The aim of this search is the thickness of a hydrogen-capped film with (11-20) faces that brings the band gap of SiGe3 (R3m) to 0.85 eV within 0.03 eV. All runs use PBE in the unnamed code. Runs are possible only at 6, 8, 10 and 12 Å, so the answer has to come from these settings.

My first calculation was at 8 Å. The result is 1.12 eV. The result lies above the target. To find out which way to go, I added a run at 12 Å, with a result of 0.79 eV. The runs at 8 Å and 12 Å lie on either side of the target. At 10 Å, between the two, I get 0.86 eV. This result lies within the tolerance, and I ended the search at this point.

The following table gathers the runs discussed above, listed in the sequence in which I performed them.

| thickness (Å) | band gap (eV) |
|---|---|
| 8 | 1.12 |
| 12 | 0.79 |
| 10 | 0.86 |